**Finding the pressure that gives GeTe (R3m) a chosen volume per atom**

Using r2SCAN in the unnamed plane-wave code, we determine the pressure at which GeTe (R3m) attains a volume per atom of 23.21 Å³, to within 0.50 Å³. We compute this quantity only at 0, 7, 15, 30, 50, 75 and 100 GPa.

The first run, at 0 GPa, gives 27.99 Å³. So far the value is too high. The known trend that pressure lowers the volume per atom points toward 15 GPa, and the run there produces 21.85 Å³.

Since the results at 0 GPa and 15 GPa bracket the target, we choose 7 GPa, between them, and obtain 24.17 Å³. No setting meets the tolerance. The target of 23.21 Å³ lies between the results for the neighbouring settings 7 GPa and 15 GPa, but neither falls close enough. The closest is 7 GPa, with 24.17 Å³, and a straight line between the two results reaches the target at about 10.3 GPa.